# Volume per atom of Ni2Pd2Si3Ge (Pm) as a function of biaxial strain in the (001) plane

At which biaxial strain in the (001) plane does the volume per atom of Ni2Pd2Si3Ge (Pm) come to 13.85 Å³, within 0.02 Å³? Runs with PBEsol in VASP were made to find out. No runs were possible between or beyond the listed settings, which were 0, +1, +2 and +3 %.

The first run, at 0 %, gave 13.59 Å³. So far the value had been too low. It is known that stretching a crystal usually gives it more volume. On that basis +1 % was chosen next, and it gave 13.69 Å³.

From the last two runs, a linear estimate pointed to about +2.6 %. At +3 %, the nearest setting available, the result was 13.92 Å³. A linear estimate from the last two runs put the target at about +2.4 %. The run was made at +2 %, the nearest available, and gave 13.80 Å³. Neither +2 % nor +3 %, adjacent among the available settings, gave a result within the tolerance, although 13.85 Å³ lay between their results. Interpolating linearly between the two suggested about +2.4 %. The better result came from +2 %, with 13.80 Å³.